I had 12 crystals that contain bromine and wanted one with a mean nearest-neighbour distance of 2.7511 Å, give or take 0.0400 Å. Using PET-OMat-S+D3(BJ) in UPET 0.3.1, I calculated the mean nearest-neighbour distance for one candidate after another.

Each candidate's mean atomic mass was available before the search:

```
candidate  structure  mean atomic mass (u)
In2IBr          Amm2                109.11
AgBr       rock salt                 93.89
Nb3Br8          R-3m                 83.45
Li4Br3Cl       Pm-3m                 37.87
Al2PBrCl2       P2/m                 39.29
K2BrCl          R-3m                 48.39
ZrPbBr2O2       P4mm                 81.70
SbSeBr          Pnma                 93.55
In2PBr        Pmn2_1                 85.13
Cs2BrCl         R-3m                 95.29
H3CBr         P2_1/c                 18.99
SbBrO           Pnma                 72.55
```

To pick the next candidate, I leaned on a pattern seen in earlier results for crystals that contain bromine: where the mean atomic mass is higher, the mean nearest-neighbour distance is mostly larger as well. First up is Nb3Br8, with a mean nearest-neighbour distance of 2.6307 Å. The result is below the target, so I picked SbSeBr, whose mean atomic mass is higher at 93.55 u. It gives 2.7597 Å. This is the crystal I was looking for, and the search ends after two runs.